The question was which of 16 crystals of space group R-3m that contain tellurium would reach a band gap of 1.624 eV, to within 0.060 eV. To answer it, the band gap was calculated for one candidate after another with PBEsol, using VASP 6.6.1. Earlier calculations had given the volume per atom for each candidate, as shown in the following table.

```
candidate  volume per atom (Å³)
Ge2Pb3Te5                30.185
Fe2TeO                   13.786
SrMgTe2                  30.702
Sn5Te3Se2                29.083
GaAuTe2                  23.627
LiBiTe2                  28.492
Pb5Te3Se2                31.306
PtTe                     22.466
Sr2TeS                   31.148
YbPbTe2                  32.098
Ba2TeS                   36.426
Sr2TeSe                  32.895
Sb10Te3                  30.455
Sb4Te2Se                 29.712
BiTe                     31.974
Ca2TeS                   26.564
```

Earlier results showed a trend for crystals of space group R-3m that contain tellurium: those with a larger volume per atom mostly had a larger band gap. This guided which candidate was tried.

The first candidate was BiTe, with a calculated band gap of 0.000 eV. This was too low, so a crystal with a larger volume per atom was chosen next: Sr2TeSe, whose volume per atom was 32.895 Å³. It gave 1.588 eV. This identified the crystal that had been sought, so no more candidates were checked.